### Finding the right strain along [100] under uniaxial stress for the minimum direct gap of AgNO2 (Imm2)

For AgNO2 (Imm2), we want a minimum direct gap of 1.77 eV (within 0.01 eV) and ask which strain along [100] under uniaxial stress gives it. Calculations with r2SCAN+D4 in VASP were used to find out. Our choice was restricted to the settings we could actually run, which were -1.2, 0, +1.2 and +2.4 %.

At 0 %, the result is 1.74 eV. This is too low, and one run cannot tell us which way to go, so we tried +2.4 % next. It gives 1.80 eV. A straight line through the last two runs reaches the target at about +1.2 %. The nearest setting we can use is +1.2 %, and it gives 1.77 eV. That is within the tolerance, so the search stops here.

For reference, the following table collects every run described above in the order they were done.

| strain (%) | minimum direct gap (eV) |
|---|---|
| 0 | 1.74 |
| 2.4 | 1.80 |
| 1.2 | 1.77 |